# Screening of crystals of three elements for a target minimum direct gap

The minimum direct gap of 13 crystals of three elements is computed candidate by candidate at the G0W0@PBE level in VASP until a value of 4.09 eV within 0.20 eV is obtained. Structural relaxation was performed separately, using PBEsol, before the properties were computed. The candidates are listed below together with their known mean atomic masses.

| candidate | mean atomic mass (u) |
|---|---|
| NbFeBi (half-Heusler) | 119.24 |
| TaNbO5 (Cm) | 50.55 |
| MgZnO2 (R-3m) | 30.42 |
| KAgBr2 (P-3m1) | 76.69 |
| AlB2N3 (I-4m2) | 15.10 |
| AgAsO3 (R3m) | 46.16 |
| SiGe3O8 (Immm) | 31.16 |
| AlHO2 (Pmn2_1) | 15.00 |
| GaInN2 (R-3m) | 53.14 |
| Zr3SiO8 (C2/m) | 35.81 |
| Sr3CaSe4 (Pm-3m) | 77.35 |
| InAlN2 (P4/mmm) | 42.45 |
| In2AuCl3 (P-3m1) | 88.83 |

The choice of candidates is guided by earlier results for crystals of three elements, in which those with a higher mean atomic mass mostly show a smaller minimum direct gap.

A value of 5.11 eV is obtained for AlB2N3, the first candidate. As the result is too high, SiGe3O8 is calculated next, its mean atomic mass of 31.16 u being higher. It yields 4.57 eV. The target is estimated at a mean atomic mass of about 45.44 u by a straight line through the last two points, and AgAsO3, with 46.16 u, is the closest remaining choice. It gives 1.81 eV. A linear estimate from the last two results puts the target near a mean atomic mass of 33.77 u. The nearest remaining candidate, Zr3SiO8, with 35.81 u, yields 4.06 eV. With this value, the target of 4.09 eV is reached, and this crystal was taken as the answer after four runs.